Searching for a wanted minimum direct gap across crystals of space group P4/mmm that contain fluorine

We have 11 crystals of space group P4/mmm that contain fluorine, and we want to find one with a minimum direct gap of 5.7 eV, within 0.2 eV. The minimum direct gap is calculated with PBEsol in VASP, one candidate at a time.

The following table gives one value per candidate: its formation energy, as found in earlier calculations.

```json
[
  {"candidate": "AlH2F", "formation energy (eV/atom)": -1.16},
  {"candidate": "BaSrLi2F6", "formation energy (eV/atom)": -3.51},
  {"candidate": "Cs2NaBiF6", "formation energy (eV/atom)": -2.62},
  {"candidate": "Rb2MgZnF6", "formation energy (eV/atom)": -2.92},
  {"candidate": "RbLiMgF4", "formation energy (eV/atom)": -3.01},
  {"candidate": "CsAgF2", "formation energy (eV/atom)": -1.57},
  {"candidate": "YHF2", "formation energy (eV/atom)": -2.82},
  {"candidate": "RbBr2F", "formation energy (eV/atom)": -1.47},
  {"candidate": "ScH2F", "formation energy (eV/atom)": -1.42},
  {"candidate": "RbKZn2F6", "formation energy (eV/atom)": -2.56},
  {"candidate": "NaAgF2", "formation energy (eV/atom)": -1.77}
]
```

Earlier calculations on crystals of space group P4/mmm that contain fluorine show a trend that guides our choice: crystals of this kind with a higher formation energy mostly have a smaller minimum direct gap.

We start with BaSrLi2F6, whose minimum direct gap comes out as 6.6 eV. To bring the value down, a crystal with a higher formation energy is needed. RbLiMgF4, with a formation energy of -3.01 eV/atom, gives 5.6 eV. We can stop here: this crystal meets the target of 5.7 eV.